Tuning the strain normal to the plane of Cu2Ag3PdSn2 (Pm) by biaxial strain in the (100) plane

We determine the biaxial strain in the (100) plane at which the strain normal to the plane of Cu2Ag3PdSn2 (Pm) reaches −0.715 %, within 0.100 %, using PET-MAD-S 1.6 calculations in UPET 0.3.1. Calculations are available only at -1, -0.5, +0.5 and +1 %.

We begin at +1 %, which gives −1.311 %.
The value so far is too low. Since a crystal that is stretched in a plane usually gets thinner across it, the next run used −0.5 %, which gave 0.747 %.
Drawing a straight line through the last two results gives about +0.57 % for the target. At +0.5 %, the nearest setting available, the result is −0.678 %.
The target of −0.715 % is thus met within the tolerance, and the search stops here.